### Finding the share of S replaced by Se at which LiGaS2 (I-42d) reaches a target lattice parameter a

To find the share of S replaced by Se that gives LiGaS2 (I-42d) a lattice parameter a of 5.9279 Å (within 0.0200 Å), I ran a series of SevenNet-0 calculations in SevenNet. Only the following settings can be run: 0, 25, 50, 75 and 100 %.

Starting at 50 %, the calculation gives 5.7601 Å. Too low so far. To see which way the value moves, a second run at 0 % is needed, and it gives 5.5854 Å. A straight line through the last two runs reaches the target at about 98 %. The nearest available setting is 100 %, which gives 5.9335 Å. That falls within the tolerance around the target, which ends the search.